We search 9 crystals that contain lead for a Young's modulus of 108.1 GPa, within 4.0 GPa. Each candidate needs its own calculation. These use PET-OMat-S in UPET. The table below lists the mean nearest-neighbour distance of each candidate from earlier calculations.

```
candidate,mean nearest-neighbour distance (Å)
LaOs3Pb2 (P6/mmm),2.882
SnPb (zinc blende),2.967
Pb6TeSe2S3 (P2/m),3.069
Si4PbC5 (R3m),1.914
Pb4Te2SeS (C2/m),3.112
Y2MnNiPb2 (P-4m2),2.888
Li2Pb (cubic Laves),2.990
V3Mn3Pb2 (P-6m2),2.530
Cd2GePbAs4 (I-4),2.573
```

Among crystals that contain lead, a larger mean nearest-neighbour distance mostly goes with a lower Young's modulus. This is known from earlier results. It guides the choice of candidates. The first calculation is for Y2MnNiPb2. It gives 78.1 GPa. The last result is too low. We therefore try LaOs3Pb2, whose mean nearest-neighbour distance of 2.882 Å is smaller. This gives 105.7 GPa. This is the crystal we were looking for. The search stops here.